I ask which of 12 crystals of four elements has a band gap of 2.305 eV, within 0.070 eV, and calculate the band gap one candidate at a time with HSE06@PBE in GPAW. Before these calculations, I relaxed the crystal structures with a different method, PBE+D3(BJ).

Each candidate's mean atomic mass is known in advance, as listed in the following table.

```
candidate	structure	mean atomic mass (u)
ZnSnTeSe	R3m	98
Mg2ZnSi3N6	Cm	24
AlBPN	R3m	21
GaSbI3Cl3	P3	85
NbAlBr2N2	Pm	51
W2Mo2Se3S5	P3m1	80
AlPTe2S2	C2	63
WMo3Se3S5	Pm	72
Bi4Te3Se2S	Pm	141
Sb2SeSI2	Pmn2_1	101
W2MoSe3S3	Cm	89
BiAs3Te5Se	Cm	115
```

In earlier results for crystals of four elements, candidates with a higher mean atomic mass mostly showed a smaller band gap. I choose the next candidate accordingly.

ZnSnTeSe is calculated first and gives 0.689 eV. Since the value is too low, the next candidate should have a lower mean atomic mass. I take Mg2ZnSi3N6 (24 u), which yields 2.752 eV. A linear estimate from the last two points gives a mean atomic mass of about 40 u. I therefore calculate NbAlBr2N2, with 51 u the closest remaining, and get 2.313 eV. This crystal is the one sought, as its value is close enough to 2.305 eV to meet the tolerance.